Searching crystals of space group P-3m1 that contain tin for a wanted maximum zone-centre phonon frequency without LO shift

This search covers 8 crystals of space group P-3m1 that contain tin. The goal is a maximum zone-centre phonon frequency without LO shift of 207 cm⁻¹, within 20 cm⁻¹. Candidates are calculated one at a time with PBE in VASP 6.6.1. We already have the mean atomic mass of each candidate. The table shows these values.

| candidate | mean atomic mass (u) |
|---|---|
| Rb2SnF6 | 44.85 |
| LiNiSn2 | 75.76 |
| Ag2Sn3 | 114.37 |
| Ba2MnSnO6 | 54.43 |
| Mg2SnSe3 | 67.37 |
| Sn2PbSe3 | 113.59 |
| Sn3TeSe2 | 106.95 |
| SiSn | 73.40 |

Earlier data on crystals of space group P-3m1 that contain tin help here. In these, the maximum zone-centre phonon frequency without LO shift is mostly lower where the mean atomic mass is higher. This tells us which candidate to try.

The first candidate is Ba2MnSnO6. Its maximum zone-centre phonon frequency without LO shift comes out as 601 cm⁻¹. The last result is too high. We therefore try Ag2Sn3, whose mean atomic mass of 114.37 u is higher. This gives 121 cm⁻¹. The last two results give a linear estimate. The target should lie at a mean atomic mass of about 103.63 u. Among those left, Sn3TeSe2 is closest at 106.95 u. It yields 146 cm⁻¹. The last result is too low. We therefore try LiNiSn2, whose mean atomic mass of 75.76 u is lower. This gives 340 cm⁻¹. Look at the range of mean atomic mass that the search points to. It runs from 75.76 u to 106.95 u. This range follows from the results so far and from the rule that guided the search. None of the remaining candidates lies in it. Of all crystals tried in the four runs, Sn3TeSe2 came nearest, at 146 cm⁻¹. So the search ends without finding the wanted crystal.